We calculate the effective hole mass of 15 crystals of space group R-3m that contain nitrogen one by one with PBEsol in Quantum ESPRESSO until one reaches 0.61 mₑ within 0.02 mₑ.

The table below collects the band gap of every candidate from earlier calculations.

```
candidate    band gap (eV)
Y2ScGaN4             0.504
CaGeN2               0.767
TiCdN2               0.799
Ca3LiMgB3N6          2.049
Y2ScInN4             0.761
ScAl2GaN4            1.232
MgSnN2               1.904
CaCN2                3.533
ScAl2InN4            1.479
Ge3Sn3N8             0.511
Y2Ga3N5              1.232
ZrSi3Ge2N8           0.737
Zr3Ge3N8             1.139
SiGe5N8              2.120
Sc4InN5              0.397
```

Earlier results for crystals of space group R-3m that contain nitrogen show that those with a larger band gap mostly have a larger effective hole mass. This guides the choice of candidates.

The search starts at Ge3Sn3N8, whose effective hole mass is 0.69 mₑ. This is too high, so we turn to a crystal with a smaller band gap: Sc4InN5, with 0.397 eV, which gives 0.38 mₑ. We continue with Y2ScGaN4, whose band gap is larger at 0.504 eV, because the last result is too low. This yields 0.55 mₑ. None of the untried candidates has a band gap between 0.504 eV and 0.511 eV, the range in which the results so far and the search rule place the wanted crystal. The search therefore ends after three runs without finding it. The closest value belongs to Y2ScGaN4, at 0.55 mₑ.